## The mean nearest-neighbour distance of ZrTaNb2Si8 (C222) as a function of biaxial strain in the (001) plane, with a search for a target value

At which biaxial strain in the (001) plane does the mean nearest-neighbour distance of ZrTaNb2Si8 (C222) reach 2.627 Å, within 0.002 Å? I answer this with PBE calculations in VASP. Only the settings 0, +1.2, +2.4 and +3.6 % can be calculated here.

Starting at 0 %, I get 2.583 Å. Because stretching a crystal usually moves its atoms apart and the current value is too low, the next setting to try is +2.4 %. It gives 2.620 Å. The direction was right, the step too small. At +3.6 %, further on, I get 2.628 Å. That is close enough to the target of 2.627 Å, and the search ends here.